## Lattice parameter b of ZrO2 (P2_1/c) as a function of share of Zr replaced by Hf

At which share of Zr replaced by Hf does the lattice parameter b of ZrO2 (P2_1/c) equal 5.179 Å, within 0.004 Å? The question is answered by MACE-MPA-0+D3(BJ) calculations in MACE. Results may be obtained at 0, 25, 50, 75 and 100 %, but not at intermediate or other settings.

Starting at 100 %, the calculation gives 5.167 Å. The value from the first run was too low, and that run already used an extreme setting. So the search can only go one way. 50 % comes next and gives 5.212 Å. The straight line through the two most recent points crosses the target at about 87 %. A run at 75 %, the nearest available setting, gives 5.188 Å. No available setting met the tolerance. The target of 5.179 Å lies between the results for the neighbouring settings 75 % and 100 %, but neither falls within the tolerance. The closer of the two is 75 %, with 5.188 Å. Linear interpolation between the two results places the target at about 86 %.